I wanted to know at which pressure the Fermi velocity of TiTaRu2 (P4/mmm) reaches 2.991 ×10⁵ m/s, within 0.008 ×10⁵ m/s. I answered this with calculations using PBE in VASP 6.6.1. Only the settings 0, 2, 4 and 8 GPa are open to calculation here.

A first calculation at 4 GPa gives 3.071 ×10⁵ m/s.
Since the result is too high and one run cannot show the direction, I ran a second calculation at 8 GPa. The result is 3.143 ×10⁵ m/s.
The linear estimate from the last two runs is about -0.4 GPa. I used 0 GPa, the nearest setting available, and it gives 2.989 ×10⁵ m/s.
This is within the tolerance, so I ended the search here.